## Setting the minimum direct gap of Zn8Te3Se3S2 (Pm) by adjusting the biaxial strain in the (001) plane

Using GLLB-SC in GPAW 26.7.0, we look for the biaxial strain in the (001) plane that brings the minimum direct gap of Zn8Te3Se3S2 (Pm) to 0.83 eV, within 0.02 eV. Structures were not relaxed in these runs but taken from a prior relaxation with PBE. Any answer must be taken from the settings that can actually be run, which are -4.5, -3, -1.5 and 0 %.

At 0 %, the first value obtained is 1.06 eV.

The first setting tried sits at the edge of the range, and the result was too high. Only settings on one side are left to try. -3 % comes next and yields 0.83 eV.

That is close enough to the target of 0.83 eV, and the search stops after two runs.